### Finding the pressure that sets the mean nearest-neighbour distance of FeHO2 (C2/c)

Here the pressure is varied until the mean nearest-neighbour distance of FeHO2 (C2/c) lies within 0.001 Å of 1.558 Å. Every run uses PBEsol and the program GPAW 26.7.0. It should be borne in mind that the computations are limited to 0, 2, 4 and 6 GPa.

The first run, at 0 GPa, gives 1.568 Å. As the current value is too high and pressure usually brings the atoms closer together, the search moves to 4 GPa. This gives 1.558 Å. With 1.558 Å at 4 GPa, the target of 1.558 Å is met. In total two runs were needed.